The question is which of 11 crystals that contain osmium has a density of 9.5 g/cm³, within 0.3 g/cm³. The density is calculated for one candidate at a time with PBE in CP2K. Below are the candidates together with their mean atomic mass, which is known already.

| candidate | structure | mean atomic mass (u) |
|---|---|---|
| YMgScOs | F-43m | 87.10 |
| HfOs | CsCl type | 184.36 |
| YOs2Si2 | I4/mmm | 105.11 |
| RuOsAs4 | P2/m | 98.50 |
| OsS2 | Pa-3 | 84.78 |
| LuSc3Os8 | P3m1 | 152.64 |
| OsO2 | rutile | 74.08 |
| CrOsW2O12 | Imm2 | 50.12 |
| Ba2CaOsO6 | Fm-3m | 60.10 |
| Os4GeSn3 | R3 | 148.71 |
| LaYMgOs | F-43m | 110.59 |

The choice of candidates is guided by earlier results for crystals that contain osmium, in which a higher mean atomic mass has mostly gone together with a higher density. Starting with YOs2Si2, the calculation gives 10.4 g/cm³. Being too high, this calls for a candidate with a mean atomic mass that is lower. RuOsAs4, at 98.50 u, gives 9.4 g/cm³. That matches the target of 9.5 g/cm³, and the search ends after two runs.